A search was made for the thickness of a film with (001) faces at which the electron affinity of CaS (rock salt) equals 2.384 eV to within 0.010 eV, using PBE as implemented in PySCF. Before the calculations, the structures were relaxed with PBEsol. Calculations are available only at 5.6, 8.5, 11.3 and 14.1 Å, so the search is confined to these settings.

The search begins at 5.6 Å, where the value is 2.199 eV. With the first run placed at one end of the range of settings and its result too low, the remaining candidates all lay on one side, and the following run, at 8.5 Å, gave 2.287 eV. Continuing in the same direction, the calculation at 14.1 Å gives 2.413 eV. With the target enclosed by the runs at 8.5 Å and 14.1 Å, the search continues at 11.3 Å, where the value is 2.382 eV. This lies within the tolerance, and the search ended there.